Which of the crystals of space group P2/m that contain nitrogen has the target density?

This search covers 13 crystals of space group P2/m that contain nitrogen. The goal is a density of 9.36 g/cm³ within 0.20 g/cm³, and we calculate candidates one at a time using SevenNet-0 in SevenNet.

For every candidate, the mean atomic mass is known in advance. Here they are:

| candidate | mean atomic mass (u) |
|---|---|
| Nb2Mo2CN3 | 54.0 |
| YScAl2N4 | 30.5 |
| ScAl2InN4 | 33.7 |
| ZrHfNb2N4 | 63.9 |
| ZrHfCN | 73.9 |
| HfTiNb2N4 | 58.5 |
| FeMo3N4 | 50.0 |
| Sc2AlGaN4 | 30.3 |
| MnMo3N4 | 49.9 |
| SrCu2N2 | 48.5 |
| ZrW2MoN4 | 76.4 |
| HfTiTaNbN4 | 69.5 |
| Y4N3F3 | 45.5 |

To pick the next candidate, it helps that in earlier results for crystals of space group P2/m that contain nitrogen, those with a higher mean atomic mass mostly had a higher density. To start, we calculate HfTiTaNbN4 and get 10.72 g/cm³. Being too high, this points towards a lower mean atomic mass. The candidate HfTiNb2N4, with a mean atomic mass of 58.5 u, gives 8.94 g/cm³. From a straight line through the last two results, the target lies at a mean atomic mass of about 61.1 u. The best match left is ZrHfNb2N4, with 63.9 u, and it gives 9.25 g/cm³. This is the crystal we were looking for, so the search stops here.